**Mn2P2Se3S3 (Cm): setting the mean nearest-neighbour distance with the biaxial strain in the (001) plane**

Using rev-vdW-DF2 in VASP 6.6.1, we look for the biaxial strain in the (001) plane that brings the mean nearest-neighbour distance of Mn2P2Se3S3 (Cm) to 2.1944 Å, with a tolerance of 0.0005 Å. The available settings are limited to -1.5, -1, -0.5 and 0 %.

Starting at -1 %, the result is 2.1972 Å. Our current value is too high, and stretching a crystal usually moves its atoms apart. The search therefore moves to -1.5 %, which gives 2.1941 Å. The search is complete after two runs. The setting -1.5 % gives 2.1941 Å, which meets the target of 2.1944 Å.